**Looking for a target change in volume per atom among chlorine-doped crystals**

Which of these 10 chlorine-doped crystals has a change in volume per atom of -0.9 %, within 0.1 %? We'll check them one by one, using PBEsol in Quantum ESPRESSO. Earlier calculations gave the distance to the site's neighbours for every candidate. The table lists them.

```
candidate    crystal structure                                                             defect  mean distance to neighbours (Å)
HfTiN2                  P4/mmm  Cl-doped, +2% biaxial strain in the (001) plane, cell of 32 atoms                            2.427
Mn2CrO4                   C2/c                                         Cl-doped, cell of 28 atoms                            2.401
NbRuO4                    Cmmm                                         Cl-doped, cell of 24 atoms                            2.428
Zn3CdTe2Se2                 Pm                                         Cl-doped, cell of 32 atoms                            2.691
PbBrF                   P4/nmm                                         Cl-doped, cell of 24 atoms                            3.369
NiO                       R-3m                                         Cl-doped, cell of 28 atoms                            2.239
BaIr2B2                 I4/mmm                                         Cl-doped, cell of 25 atoms                            2.716
AlInO3                     R-3                                         Cl-doped, cell of 40 atoms                            2.345
TaCu3S4                  P-43m                                         Cl-doped, cell of 32 atoms                            2.641
LiF                   wurtzite                                         Cl-doped, cell of 36 atoms                            2.254
```

Earlier results on chlorine-doped crystals tell us something. Distances to the site's neighbours and changes in volume per atom mostly move in opposite directions there. A larger distance to the site's neighbours points to a smaller change in volume per atom. That guides the search.

The first run is Cl-doped HfTiN2, and it gives 1.1 %.

The value is too high, so we move to a larger distance to the site's neighbours. We take Cl-doped BaIr2B2 (2.716 Å) and get 2.9 %.

With Cl-doped BaIr2B2 we drifted away from the target. So there's more to it than the distance to the site's neighbours. Let's continue. Since the value is too high, we choose Cl-doped PbBrF, with a larger distance to the site's neighbours of 3.369 Å, and obtain -0.9 %.

That is within the tolerance of the target. So we have found it, after three runs.